**Finding the pressure that gives TiNbMo4 (P2/m) a target volume per atom**

Goal: a volume per atom of 15.50 Å³ for TiNbMo4 (P2/m), within 0.02 Å³, by varying the pressure. All runs use PET-OMAD-S in UPET 0.3.1. Calculations can be run at 0, 1.5, 3 and 6 GPa and at no other settings.

The search starts at 0 GPa with a result of 15.62 Å³. So far the value is too high. Given that pressure lowers the volume per atom, 3 GPa is run next and produces 15.41 Å³. Drawing a straight line through the last two runs puts the target at about 1.7 GPa. The run at 1.5 GPa, nearest to it, gives 15.51 Å³. With this result inside the tolerance, the search for 15.50 Å³ is complete.